This entry searches 8 crystals of space group P31m for a longitudinal speed of sound of 5.99 km/s. A deviation of 0.10 km/s is accepted. Each candidate is calculated in turn with PET-OMAD-S in UPET. The table below lists one value per candidate. That value is the mean nearest-neighbour distance, taken from earlier calculations.

| candidate | mean nearest-neighbour distance (Å) |
|---|---|
| LiAl3Ag2Te6 | 2.735 |
| Mg6Te2SeS3 | 2.515 |
| In6PN5 | 2.188 |
| In6Sb3AsP2 | 2.635 |
| Al6AsP2N3 | 2.035 |
| Ti5NbC3 | 2.102 |
| Zn6Te5S | 2.500 |
| Al6AsN5 | 1.941 |

This search draws on earlier results for crystals of space group P31m. In those, the longitudinal speed of sound was mostly lower when the mean nearest-neighbour distance was larger. The next candidate is chosen accordingly.

The first candidate is Zn6Te5S. Its longitudinal speed of sound comes out as 3.89 km/s. The value is too low. The search moves to a smaller mean nearest-neighbour distance. For In6PN5, with 2.188 Å, the result is 5.20 km/s. If the last two results are joined by a straight line, the target corresponds to a mean nearest-neighbour distance of roughly 2.000 Å. Among those not yet calculated, Al6AsP2N3 (2.035 Å) is nearest, and the result is 7.49 km/s. The last two results, joined by a straight line, suggest a mean nearest-neighbour distance of about 2.135 Å. Among those left, Ti5NbC3 (2.102 Å) is closest, and it gives 6.71 km/s. No match was found. For the wanted crystal, the mean nearest-neighbour distance should lie between 2.102 Å and 2.188 Å. This follows from the results so far and from the rule that guided the search. No candidate left untried falls between these values. The result nearest to this range was that of Ti5NbC3, at 6.71 km/s.